**A search over the biaxial strain in the (001) plane for a target strain normal to the plane in Ni2PdPtGe4 (Pm)**

Here I looked for the biaxial strain in the (001) plane that gives Ni2PdPtGe4 (Pm) a strain normal to the plane of 1.04 %, allowing a deviation of 0.20 %. All runs used PBEsol in CP2K. Since the calculations can only be done at -2, -1, +1 and +2 %, the question really comes down to which of these settings gets closest.

The first run, at +1 %, gives -1.16 %. The current result is too low, and a crystal that is stretched in a plane usually gets thinner across it. Putting those two together, the next setting to try was -2 %. It gave 2.40 %.

If the value changed linearly, the target would be reached near -0.9 %. So the next run is at -1 %, the nearest setting available, giving 1.17 %. That is within the tolerance, so the search stops here.